Calculations with PBEsol in GPAW are used to find at which pressure the volume per atom of TiN (rock salt) comes to 9.144 Å³, within 0.020 Å³. Only the settings 0, 3, 6, 9 and 12 GPa can be used.

The search begins at 0 GPa, which gives 9.331 Å³. The last result is too high, and pressure lowers the volume per atom. The next setting is 3 GPa. It yields 9.240 Å³.

A linear estimate from the last two runs puts the target near 6.2 GPa. We run at 6 GPa, the closest setting, and get 9.154 Å³. This is within the tolerance, so the search ends.

The full list of runs is given below, in run order.

```
pressure (GPa)  volume per atom (Å³)
0                              9.331
3                              9.240
6                              9.154
```